Our task is to find, among 10 crystals that contain sulfur, a crystal whose elastic constant C44 is 16 GPa, within 1 GPa. Each candidate is calculated in turn with PBE, using GPAW 26.7.0.

Earlier calculations give the following values of volume per atom for the candidates.

\begin{tabular}{lrr}
\hline
candidate & structure & volume per atom (Å³) \\
\hline
Y2Se2S & P-6m2 & 29.946 \\
LiGaS2 & I-42d & 20.745 \\
AlInS3 & P6\_3/mmc & 21.102 \\
Ga2CS & R3m & 16.886 \\
MgZn2SeS2 & P3m1 & 22.253 \\
ZnBeS2 & P3m1 & 17.314 \\
NaScTeS & R3m & 24.457 \\
Li3SbS4 & P-43m & 29.556 \\
KNbS3 & R3m & 24.086 \\
KYS2 & R-3m & 26.039 \\
\hline
\end{tabular}

For crystals that contain sulfur, earlier results suggest that volume per atom and elastic constant C44 mostly move in opposite directions. A candidate with a larger volume per atom is therefore likely to have a lower elastic constant C44, and we choose accordingly.

First we calculate KNbS3 and find 3 GPa. Too low, then, and so the next candidate should have a smaller volume per atom. We take LiGaS2 (20.745 Å³) and find 33 GPa. A straight line through the last two results puts the target at a volume per atom of about 22.638 Å³. Among the crystals left, MgZn2SeS2 comes nearest, with 22.253 Å³, and it gives 20 GPa. After three runs, the search ends without a match. Taken together, the results so far and the rule that guided the search place the wanted crystal at a volume per atom between 22.253 Å³ and 24.086 Å³, yet none of the untried candidates falls in that range. The closest result was that of MgZn2SeS2, at 20 GPa.